The question here is which pressure gives SiGe (zinc blende) a Young's modulus of 145.93 GPa, within 0.60 GPa. We calculate the Young's modulus with PBEsol, using Quantum ESPRESSO. Only the settings 0, 1.5, 3, 4.5 and 6 GPa are open to us for calculations.

At 0 GPa, our first run yields 139.14 GPa. I start at one end of the range, and the result falls short. This leaves settings on one side only. With 3 GPa, the value becomes 146.29 GPa. The search stops here, with two runs in total, because this value matches 145.93 GPa closely enough. Interpolation between the runs places the exact value of 145.93 GPa at about 2.85 GPa.